# Adjusting pressure to reach a target volume per atom in Sr2ZrNbO6 (P4/mmm)

The aim is to find the pressure at which the volume per atom of Sr2ZrNbO6 (P4/mmm) reaches 13.611 Å³, within 0.020 Å³, using PBE calculations in the unnamed code. For now, the runs are limited to the settings 0, 1.5, 3, 4.5 and 6 GPa.

At 0 GPa, the first result is 13.967 Å³. The value so far is too high. Because pressure lowers the volume per atom, the next run uses 1.5 GPa, which gives 13.839 Å³. A straight line through the last two runs reaches the target at about 4.2 GPa. The nearest available setting is 4.5 GPa, which gives 13.603 Å³. That is close enough to 13.611 Å³, and the search stops after three runs.